Tuning the density of HfGe2N4 (Pm) by biaxial strain in the (010) plane

The question is which biaxial strain in the (010) plane gives HfGe2N4 (Pm) a density of 6.367 g/cm³, allowing a deviation of 0.020 g/cm³. I answer it with GPAW 26.7.0, at the PBEsol level. Calculations can be done at 0, +1.5, +3 and +4.5 % and at no other settings.

I start at +3 % and obtain 6.237 g/cm³. So far the result is too low. It is known that stretching a crystal usually lowers its density. This points me to +1.5 %, and that run gives 6.379 g/cm³. The result falls inside the tolerance, and I stop the search at this point.